## Searching crystals of space group Fm-3m for a crystal with the mean nearest-neighbour distance I need

Out of 14 crystals of space group Fm-3m, which one has a mean nearest-neighbour distance of 2.6918 Å within 0.0300 Å? Candidates are calculated one at a time with HSE06 in the unnamed plane-wave code to answer this.

Each candidate comes with a known mean atomic mass, listed here.

```
candidate  mean atomic mass (u)
TiIr7                    174.18
Ba2TiTaO6                 59.95
Au7Sn                    187.19
InAg7                    108.74
Ta3W                     181.67
NiCu7                     62.94
Ba2TaAlO6                 57.86
TiRh7                     96.03
V3W                       84.17
Ca2SiGeO6                 27.69
Mg2Sc6C                   36.71
Nb3W                     115.64
Fe7Ni                     56.20
TaNb3                    114.92
```

In earlier results for crystals of space group Fm-3m, those with a higher mean atomic mass have mostly had a larger mean nearest-neighbour distance as well, and this guides the choice here.

Ca2SiGeO6 was calculated first and gives a mean nearest-neighbour distance of 1.9486 Å.

Being too low, this calls for a candidate with a mean atomic mass that is higher. TiIr7, at 174.18 u, gives 2.7076 Å.

That matches the target of 2.6918 Å, and the search ends after two runs.